The goal is a density of states near the Fermi level of 1.61 states/eV per atom, within 0.02 states/eV per atom, for Pt6RhIr (P-6m2). The setting to adjust is the biaxial strain in the (0001) plane, and each run uses r2SCAN in the unnamed code. Keep in mind that calculations are possible at -3.6, -2.4, -1.2 and 0 % only.

A first calculation at 0 % yields 1.73 states/eV per atom.

Since the starting setting was an extreme one and its result came out too high, the search can only move in one direction. Trying -1.2 % gives 1.60 states/eV per atom.

Since this is within the tolerance, no further runs are needed. In total the search took two runs.